We have 8 crystals that contain scandium and want the one with a shear modulus of 104.9 GPa, allowing 4.0 GPa. The shear modulus is calculated with PET-OMAD-S in UPET 0.3.1 for one candidate at a time.

We start from the formation energy of each candidate, which earlier calculations provide. The values are collected below.

```
candidate       structure  formation energy (eV/atom)
Sc2Ta2Al3GaSi4         C2                       -0.36
ScZr3Ru4            Im-3m                       -0.66
ScAs            rock salt                       -1.42
YSc2InN4             R-3m                       -1.44
Sc3AlPb             Pm-3m                        0.07
ScAlGaN3             I4mm                       -1.14
ScTaNb2Re2           Imm2                       -0.08
Sc4AlN5              I4/m                       -1.88
```

Earlier results tell us something useful here: among crystals that contain scandium, the shear modulus is mostly lower when the formation energy is higher. The choice of candidates follows this trend.

For Sc2Ta2Al3GaSi4, our first candidate, the calculation gives 36.6 GPa. Too low. Next is ScAs, whose formation energy is lower, at -1.42 eV/atom. Its result is 51.3 GPa. That is too low, so the next candidate should have a lower formation energy: Sc4AlN5, with -1.88 eV/atom. It gives 158.0 GPa. A linear estimate gives a formation energy of about -1.65 eV/atom for the target. The nearest remaining candidate is YSc2InN4 (-1.44 eV/atom), which gives 113.7 GPa. The search ends here without a hit. The rule that guided it, combined with what we computed, points to a formation energy somewhere from -1.44 eV/atom to -1.42 eV/atom. There is no untried candidate in that interval, so we stop. For the record, the closest result was the one for YSc2InN4, at 113.7 GPa.